Calculations with PET-OMAD-S in UPET are run on one candidate at a time to find which of 11 crystals of space group R-3m that contain selenium has a bulk modulus of 38.4 GPa, within 1.0 GPa. The table below shows the volume per atom of every candidate, as known from earlier calculations.

```
candidate,volume per atom (Å³)
CsBiSe2,33.0
Mg7Te6Se,24.9
NaScSe2,22.5
LiMoSe2,17.0
NaYSe2,25.0
RbInSe2,28.2
CsLaSe2,35.0
NaBiSe2,26.4
Zn7Te6Se,22.0
CdPbSe2,25.2
SnPbSe2,27.4
```

The choice of candidates followed a trend seen in earlier results for crystals of space group R-3m that contain selenium, where a larger volume per atom mostly comes with a lower bulk modulus. For CsLaSe2, the first crystal tried, the result is 32.3 GPa. That result is too low, so the next candidate is a crystal with a smaller volume per atom: CsBiSe2, whose volume per atom is 33.0 Å³. It gives 31.4 GPa. With CsBiSe2, the result moved the wrong way despite the rule of thumb, so other factors besides the volume per atom play a part. The search is continued. Being below the target, this calls for a smaller volume per atom. The next candidate is therefore RbInSe2, whose volume per atom of 28.2 Å³ leads to 38.9 GPa. That result matches the target of 38.4 GPa, so this crystal is the one that was sought.